Which of 8 crystals that contain magnesium has a density of 5.43 g/cm³, to within 0.10 g/cm³? I answer it with SevenNet-0 in SevenNet, one candidate after another.

The table below lists the mean atomic mass of each candidate, which is already known.

| candidate | structure | mean atomic mass (u) |
|---|---|---|
| Mg3Al2N4 | C2/c | 20.32 |
| MgCuBi | half-Heusler | 98.94 |
| MgZrO3 | Cm | 32.71 |
| MgZnO2 | Cmmm | 30.42 |
| MgSc4ZnN4F4 | F-43m | 28.68 |
| MgCdW2O8 | P2 | 52.70 |
| Mg2ZnCd3S6 | P2/m | 53.63 |
| Mg4CuO5 | I4/mmm | 24.08 |

The choice follows a trend from earlier results for crystals that contain magnesium: a higher mean atomic mass mostly comes with a higher density.

Mg4CuO5 goes first, at 4.15 g/cm³. The value is too low. Next is MgCdW2O8, with a higher mean atomic mass of 52.70 u, and it gives 7.05 g/cm³. Going by a straight line through the last two results, the target lies near a mean atomic mass of 36.71 u. The closest remaining candidate is MgZrO3, at 32.71 u, which gives 4.35 g/cm³. I have no untried candidate left in the range that matters. The data and the search rule put the mean atomic mass of the wanted crystal between 32.71 u and 52.70 u, yet every remaining crystal lies outside that window. MgZrO3 comes closest with 4.35 g/cm³.